# Target refractive index in crystals of three elements: candidate search

Search among 8 crystals of three elements for a refractive index of 1.696, within 0.020. Method: PBEsol+U in VASP 6.6.1, one candidate per run. The calculations use structures relaxed earlier with r2SCAN. The band gap of each candidate is known from earlier calculations:

```
candidate                  band gap (eV)
SrTiO3 (cubic perovskite)            2.3
CuPN2 (I-42d)                        2.4
SrZn2O3 (Immm)                       1.8
BaTiO3 (Amm2)                        2.7
ZnBeTe2 (P-4m2)                      1.8
BaTiO3 (P4mm)                        2.2
Na2WO4 (spinel)                      5.0
VGa3O7 (R3m)                         3.6
```

Guide for the choice: in earlier results on crystals of three elements, those with a larger band gap mostly had a lower refractive index.

Candidate 1, VGa3O7: refractive index 2.032.

Too high. Next is Na2WO4, with the larger band gap of 5.0 eV, giving 1.691.

This crystal satisfies the search for 1.696. Total: two runs.